The aim is to find the strain along [100] under uniaxial stress at which the transverse strain of Zn3HgSe2S2 (Cm) reaches 0.249 %, within 0.050 %. Calculations with PBEsol in Quantum ESPRESSO 7.5 answer this. Each calculation must use one of the settings -1.5, -0.75, +0.75 and +1.5 %. Settings outside this list are not available.

The initial setting is +1.5 %. It gives -0.446 %. It is known that a crystal that is stretched in one direction usually shrinks across it. With the current value too low, this fixes the side on which the next setting lies. The run at -0.75 % gave 0.226 %. The target was 0.249 %, and this result lies within the tolerance. The search therefore ends.